Here is the search for a bulk modulus of 54.42 GPa, within 9.00 GPa, among 10 crystals of two elements. Each candidate was calculated in turn with LDA in SIESTA. For each candidate, the volume per atom is known from previous calculations:

```json
[
  {"candidate": "Nb3Ag (Fm-3m)", "volume per atom (Å³)": 17.09},
  {"candidate": "ZnS (NiAs type)", "volume per atom (Å³)": 15.78},
  {"candidate": "InN (wurtzite)", "volume per atom (Å³)": 15.33},
  {"candidate": "BAs (zinc blende)", "volume per atom (Å³)": 13.56},
  {"candidate": "Te8Se (C2)", "volume per atom (Å³)": 31.09},
  {"candidate": "TaW (Cmmm)", "volume per atom (Å³)": 16.11},
  {"candidate": "AuSn (CsCl type)", "volume per atom (Å³)": 20.61},
  {"candidate": "Sc3Hf (P-6m2)", "volume per atom (Å³)": 21.83},
  {"candidate": "RuO2 (Pa-3)", "volume per atom (Å³)": 9.17},
  {"candidate": "MnNi (CsCl type)", "volume per atom (Å³)": 11.34}
]
```

To choose, I relied on what earlier results show for crystals of two elements: where the volume per atom is larger, the bulk modulus is mostly lower.

1. The first candidate was InN, and its bulk modulus came out as 134.25 GPa.
2. With the result too high, AuSn came next because of its larger volume per atom (20.61 Å³). It gave 112.36 GPa.
3. Too high, so I picked Sc3Hf, whose volume per atom of 21.83 Å³ is larger. Its result was 74.73 GPa.
4. Since the result was too high, I moved to a crystal with a larger volume per atom, Te8Se (31.09 Å³), and got 44.00 GPa.

Unfortunately, the search ended without finding it. What the results and the search rule point to is a volume per atom between 21.83 Å³ and 31.09 Å³, and there is no untested candidate left in that range. The closest value was that of Te8Se, at 44.00 GPa.